Among 9 crystals that contain sulfur, the target is a volume per atom of 14.236 Å³ to within 0.500 Å³. Calculations use PBEsol in VASP 6.6.1 and treat one candidate at a time.

The following table gives the known mean atomic mass of every candidate.

```
candidate      structure  mean atomic mass (u)
Zn2Be2SeS3          P3m1                 40.49
NiReS4              P2/m                 62.19
In2TeS            P4/mmm                 97.32
LiScTeS             Pmm2                 52.89
Nb2B2SO7              Cm                 29.29
AlAgTeS               P1                 73.63
SrSO3             P2_1/m                 33.54
MgZn2Cd3Se2S4       P3m1                 64.87
SbAsTe2S              Pm                 96.79
```

Earlier results for crystals that contain sulfur show that those with a higher mean atomic mass mostly have a larger volume per atom. This guides the choice of candidates. The search begins with MgZn2Cd3Se2S4, which gives 23.682 Å³. That is too high, so a crystal with a lower mean atomic mass comes next: Nb2B2SO7, with a mean atomic mass of 29.29 u. It gives 9.998 Å³. A linear estimate from the last two results points to a mean atomic mass near 40.31 u. The closest remaining candidate is Zn2Be2SeS3, at 40.49 u, with 17.398 Å³. The last two results, on a straight line, place the target near a mean atomic mass of 35.70 u. We take SrSO3, the closest of the rest at 33.54 u, and obtain 13.925 Å³. With this result the crystal in question is found, after four runs.